The aim is to find the pressure at which the lattice parameter a of LuYGaN3 (Imm2) reaches 3.231 Å, to within 0.003 Å. Calculations with PET-OMat-S in UPET are used for this. Only the following settings can be calculated: 0, 3, 6, 9 and 12 GPa.

A first run at 9 GPa yields 3.244 Å.

The value so far is too high. Since pressure usually shortens the lattice parameters, the next setting is 12 GPa, which gives 3.230 Å. That is close enough to 3.231 Å, and the search finishes here.